At which strain along [001] under uniaxial stress does the density of ZrTaCN (P4/mmm) come to 10.533 g/cm³, within 0.009 g/cm³? Calculations with r2SCAN in VASP are used to answer this. Calculations are available only at the following settings: -0.8, 0, +0.8 and +1.6 %.

Run 1 is made at 0 % and gives 10.652 g/cm³. It is known that stretching a crystal usually lowers its density. As the value was too high, the search moved to +0.8 %, and the result was 10.591 g/cm³. A linear estimate based on the last two runs points to about +1.56 %, and the nearest available setting, +1.6 %, yields 10.530 g/cm³. This is within the tolerance, and the search was stopped after three runs.

Table of all runs, listed in the order in which they were carried out:

| strain (%) | density (g/cm³) |
|---|---|
| 0 | 10.652 |
| 0.8 | 10.591 |
| 1.6 | 10.530 |